At which biaxial strain in its plane does the maximum zone-centre phonon frequency without LO shift of HfTeSe (single layer) reach 203.70 cm⁻¹, within 0.70 cm⁻¹? Calculations with PBEsol in VASP are used to find out. Calculations are available only at 0, +0.75, +1.5 and +3 %.

Starting at 0 %, the calculation returns 210.66 cm⁻¹. A value too high at the extreme setting leaves settings on one side only. Of these, +1.5 % comes next. Its result is 203.75 cm⁻¹. With the target at 203.70 cm⁻¹, the result falls within the tolerance. The search therefore stops.